We have 13 crystals with the cubic perovskite structure that contain oxygen and want one with a lattice parameter a of 4.172 Å, give or take 0.010 Å. The lattice parameter a is calculated with RPBE, using SIESTA, for one crystal at a time. The mean atomic mass of all candidates is known beforehand and is given in the table.

```
candidate  mean atomic mass (u)
ZrGeO3                    42.37
SrHfO3                    62.82
HfPbO3                    86.74
BaSnO3                    60.81
CaSnO3                    41.36
BaNbO3                    55.65
BaBiO3                    78.86
SrZrO3                    45.37
CaHfO3                    53.31
SrTiO3                    36.70
ZrSnO3                    51.59
SrSnO3                    50.87
AlGaO3                    28.94
```

For crystals with the cubic perovskite structure that contain oxygen, earlier results give a useful rule: the mean atomic mass and the lattice parameter a mostly rise together, so a higher mean atomic mass points to a larger lattice parameter a. We let this guide the search.

The search starts at HfPbO3, and the lattice parameter a we obtain is 4.187 Å.

That is too high, so we turn to a crystal with a lower mean atomic mass: BaBiO3, with 78.86 u. It gives 4.482 Å.

With BaBiO3, the result moved away from the target although the mean atomic mass pointed the other way. We take this into account and go on. Since we are above the target, we move to a lower mean atomic mass. The candidate is SrSnO3 (50.87 u), and it gives 4.171 Å.

So this crystal fits the target within the tolerance, and we stop here.